For a set of 13 crystals that contain tin, the task is to find one with an effective hole mass of 0.4 mₑ, within 0.1 mₑ. Candidates are calculated one by one with PBEsol in GPAW 26.7.0. The table below lists the band gap of every candidate, taken from earlier calculations.

```
candidate      structure  band gap (eV)
ZnHgSnSe3S            P1           0.75
Si3SnO8             Pmmm           3.06
Si6GeSnO16            C2           3.93
TiSnPb2O6           Amm2           2.18
Sr2HfSnO6           P4/m           3.57
Si5Sn3             P-43m           0.43
SrSnO2            P2_1/c           1.53
MgCdSn2O4             Pm           0.77
Si4Ge3SnC8           R3m           1.18
TiSi2Ge4SnO16       Pmm2           1.65
Ge3SnSe8             P-4           1.34
Sn2Pb4P2O13         Imm2           0.82
Zr3SnO8             Amm2           3.01
```

Earlier results for crystals that contain tin show that those with a larger band gap mostly have a larger effective hole mass. This was used to guide the choice of the next candidate. Starting with SrSnO2, the calculated effective hole mass is 0.6 mₑ. Because this is too high, we move to a smaller band gap and calculate Si4Ge3SnC8, whose band gap is 1.18 eV. This gives 0.5 mₑ. The search stopped here, since this crystal gives the required value within the tolerance.